## In search of the right biaxial strain in the (0001) plane: the volume per atom of AlGaO3 (R3c)

For AlGaO3 (R3c), I searched for the biaxial strain in the (0001) plane that sets its volume per atom to 9.203 Å³, within 0.020 Å³, using MACE-MPA-0 in MACE 0.3.16. Only the following settings could be computed: -1.6, -0.8, 0, +0.8 and +1.6 %.

The first calculation, at 0 %, comes out at 9.312 Å³.

So far the value was too high. It is well established that stretching a crystal usually gives it more volume, so the next setting to try was -0.8 %, and it gave 9.213 Å³.

Since this is within the tolerance, there was no need for another run.